At which biaxial strain in the (110) plane does the mean nearest-neighbour distance of HfNb2N3 (I4/mmm) come to 2.189 Å, within 0.001 Å? Calculations with r2SCAN in the unnamed plane-wave code answer this. Calculations can be carried out for 0, +0.5, +1 and +1.5 % only, and at no other setting.

The search starts at 0 %, which gives 2.182 Å. Status: too low. Because stretching a crystal usually moves its atoms apart, the search moves to +1 %, which yields 2.195 Å. From a straight line through the two latest results, the target falls at roughly +0.54 %. The closest available setting is +0.5 %. It yields 2.189 Å. This satisfies the tolerance, so no further runs are needed. Total: three runs.